# Finding the biaxial strain in the (11-20) plane that gives GaAlN2 (P3m1) a set phonon-limited electron mobility at 300 K in the strained plane

We sought the biaxial strain in the (11-20) plane at which the phonon-limited electron mobility at 300 K in the strained plane of GaAlN2 (P3m1) reached 930.83 cm²/(V s) to within 10.00 cm²/(V s), using PBEsol calculations in Quantum ESPRESSO. The mobility also draws on other calculations: HSE06 bands from VASP, and GGA electron–phonon couplings from Quantum ESPRESSO. The search was limited to the settings for which runs were possible, namely -1, 0, +1 and +2 %.

At 0 %, the first result was 1030.18 cm²/(V s).

As the value was too high and the direction unclear, we made a second run at -1 %. The result was 930.87 cm²/(V s). This was within the tolerance, and the search ended after two runs.